Using VASP with PBEsol, we search for the biaxial strain in the (010) plane that brings the in-plane stress of ZnHgS2 (Cm) to -1.48 GPa within 0.20 GPa. The accessible settings are restricted to -1.5, -0.75, +0.75 and +1.5 %.

Starting at +0.75 % gives 0.78 GPa.
The value is too high. Since more stretching needs more tensile stress, the next setting is -0.75 %, which gives -0.76 GPa.
A straight line through the last two runs reaches the target at about -1.45 %. The nearest available setting, -1.5 %, gives -1.49 GPa.
With this result within tolerance, the search for -1.48 GPa ends.

Below, each run is listed in the order in which it was made.

```
strain (%)  in-plane stress (GPa)
0.75                         0.78
-0.75                       -0.76
-1.5                        -1.49
```